Selecting a crystal from crystals of space group Pm-3m by its density

To find which of 11 crystals of space group Pm-3m reaches a density of 4.5 g/cm³ within 0.2 g/cm³, the candidates are calculated in turn with PBE in VASP.

The mean atomic mass of each candidate is already known and is listed below.

| candidate | mean atomic mass (u) |
|---|---|
| Zr3Sb2 | 103.4 |
| Au3PtSn | 180.9 |
| Sc3InB | 52.1 |
| Na3AuSb3 | 90.2 |
| TaF4 | 51.4 |
| In3O2 | 75.3 |
| Zr3W3Pb | 147.5 |
| Ca4Pt3 | 106.5 |
| Ti3PtGe | 82.3 |
| RbAg4 | 103.4 |
| BeB12 | 10.7 |

Among crystals of space group Pm-3m, a higher mean atomic mass has mostly gone with a higher density in earlier results. This trend guides the choice of candidates.

1. The first candidate is Ca4Pt3, with a calculated density of 6.3 g/cm³.
2. To bring the value down, the next candidate should have a lower mean atomic mass. The choice is In3O2, at 75.3 u, which gives 5.7 g/cm³.
3. By a straight line through the two latest results, the target lies near a mean atomic mass of 12.9 u. So next is BeB12, at 10.7 u: 1.9 g/cm³.
4. From the last two points, a straight line predicts a mean atomic mass of roughly 54.9 u. The nearest remaining crystal is Sc3InB, with 52.1 u. It yields 4.2 g/cm³.

With the results at hand and the rule that steered the search, a suitable crystal would have a mean atomic mass somewhere between 52.1 u and 75.3 u. Among the candidates not yet tried, none lies in that range, and the search is closed after four runs. For reference, the closest value found was 4.2 g/cm³, obtained for Sc3InB.